The question was which biaxial strain in the (001) plane gave Mg10InTl (C2) a density of 3.416 g/cm³, within 0.006 g/cm³. It was answered with calculations using PBE in VASP. Calculations could be carried out only at -3.6, -2.4, -1.2 and 0 %.

The first run, at 0 %, gave 3.361 g/cm³.
Because stretching a crystal usually lowers its density, a result that was too low indicated which side to search next. The workflow ran -2.4 % and obtained 3.436 g/cm³.
The last two runs, joined by a straight line, pointed to about -1.8 %. At -1.2 %, the closest available setting, the result was 3.404 g/cm³.
The target of 3.416 g/cm³ fell between the results of -2.4 % and -1.2 %, two neighbouring settings, and neither result was within the tolerance. The search therefore ended without a match. Of the two, -1.2 % came closest, with 3.404 g/cm³. Interpolating linearly between the two results gave an estimate of about -1.6 % for the target.

Each run from the steps above appears in the table below, listed in the order of execution.

| strain (%) | density (g/cm³) |
|---|---|
| 0 | 3.361 |
| -2.4 | 3.436 |
| -1.2 | 3.404 |